Among 15 crystals of space group I4_1/amd, the aim is to find one whose formation energy is −0.7024 eV/atom, within 0.1000 eV/atom. Each candidate is calculated in turn with r2SCAN using VASP. The table below lists the mean nearest-neighbour distance of every candidate, taken from earlier calculations.

| candidate | mean nearest-neighbour distance (Å) |
|---|---|
| HfSnO4 | 1.962 |
| ScPO4 | 1.639 |
| HfTiO4 | 1.848 |
| LiSbS2 | 2.706 |
| LuTaO4 | 1.912 |
| YVSe4 | 2.370 |
| LuInN2 | 2.320 |
| Ta2CN | 2.168 |
| PaYO4 | 2.302 |
| Si2C | 1.942 |
| YAsO4 | 1.796 |
| NaBiO2 | 2.402 |
| NaBiS2 | 2.817 |
| WMoSi4 | 2.585 |
| LuVS4 | 2.235 |

In earlier results for crystals of space group I4_1/amd, mean nearest-neighbour distance and formation energy have mostly risen together, a larger mean nearest-neighbour distance going with a higher formation energy. This helps decide which candidate to try.

The search starts with HfSnO4, whose formation energy comes out as −2.6425 eV/atom. Since the value is too low, the search turns to a larger mean nearest-neighbour distance, choosing NaBiO2 (2.402 Å). It gives −1.4538 eV/atom. By a linear estimate from the last two results, the target lies near a mean nearest-neighbour distance of 2.680 Å. The closest remaining candidate is LiSbS2 (2.706 Å), which gives −0.7688 eV/atom. This crystal is the one that was looked for, so the search ends after three runs.